Which of 9 point defects in crystals that contain aluminium has a maximum gap near the Fermi level of 1.80 eV, within 0.07 eV? Candidates are calculated one by one, using r2SCAN+D3(BJ)-ATM in the unnamed code.

Previous calculations provide the change in volume per atom for each candidate, as follows.

\begin{tabular}{lrrr}
\hline
candidate & crystal structure & defect & change in volume (\%) \\
\hline
Al4GaInAs2P4 & C2 & S-doped, cell of 36 atoms & -0.7 \\
AlAs & zinc blende & Bi-doped, cell of 54 atoms & 1.3 \\
Al6InSb7 & R3m & Ga-doped, cell of 56 atoms & -0.7 \\
LaAlO3 & R-3c & W-doped, cell of 40 atoms & 3.1 \\
MgAlInSe4 & I-4 & Ge-doped, cell of 56 atoms & 0.4 \\
AlCdBiTe & R3m & P-doped, cell of 28 atoms & -2.3 \\
YAl3In2N6 & P3m1 & O-doped, cell of 48 atoms & -0.4 \\
Al4Bi2O9 & Pbam & Zn-doped, cell of 30 atoms & 2.1 \\
Al2GaAs2P & Cm & 11.1\% Te & 1.2 \\
\hline
\end{tabular}

In point defects in crystals that contain aluminium, earlier calculations show the maximum gap near the Fermi level tending to be larger when the change in volume per atom is larger. Candidates are chosen with this in mind.

Starting with Zn-doped Al4Bi2O9, the maximum gap near the Fermi level comes out at 3.14 eV. Being too high, this points towards a smaller change in volume per atom. The candidate S-doped Al4GaInAs2P4, with a change in volume per atom of −0.7 %, gives 1.77 eV. That matches the target of 1.80 eV, so this is the crystal being looked for.